The biaxial strain in the (001) plane at which the band gap of CaSe (rock salt) comes to 1.912 eV, within 0.006 eV, is sought. Calculations were performed with PBEsol in FLEUR. No settings other than -1, 0, +1 and +2 % were considered in the calculations.

A first run is made at 0 %. It gives 1.877 eV. The result lies below the target. To find the direction, a second run is performed at +2 %, which yields 1.944 eV. A linear estimate through the last two results gives about +1.0 %. The closest available setting, +1 %, is used next and yields 1.911 eV. This value lies within the tolerance, so the search was concluded after three runs.

A complete record of the runs, arranged in the order in which they were made, is given in the table below.

\begin{tabular}{lr}
\hline
strain (\%) & band gap (eV) \\
\hline
0 & 1.877 \\
2 & 1.944 \\
1 & 1.911 \\
\hline
\end{tabular}